Which of these 11 crystals that contain tungsten has a formation energy of -2.535 eV/atom, within 0.100 eV/atom? I calculated the formation energy one candidate at a time with PBEsol in SIESTA 5.4.2.

Here is the mean nearest-neighbour distance for each candidate, taken from earlier calculations.

```
candidate  structure  mean nearest-neighbour distance (Å)
WMo3            P2/m                                 2.72
CoW7           Im-3m                                 2.71
TaW        CsCl type                                 2.78
TaCr2WP4        Amm2                                 2.37
TiWPC          P-6m2                                 2.23
Hf3WO8          C2/m                                 2.03
W4Mo            R-3m                                 2.73
TiWO5           I4mm                                 1.85
NbWC2           R-3m                                 2.19
NbW3            P2/m                                 2.75
Nb3AgPtW3       Pmmm                                 2.76
```

Guide for the choice: in earlier results for crystals that contain tungsten, those with a larger mean nearest-neighbour distance mostly also have a higher formation energy. Candidate 1 is WMo3, with a formation energy of -0.003 eV/atom. The result is above the target, so the next candidate should have a smaller mean nearest-neighbour distance. TiWO5 has 1.85 Å and comes out at -2.480 eV/atom. With -2.480 eV/atom, TiWO5 meets the target. The search took two runs in all.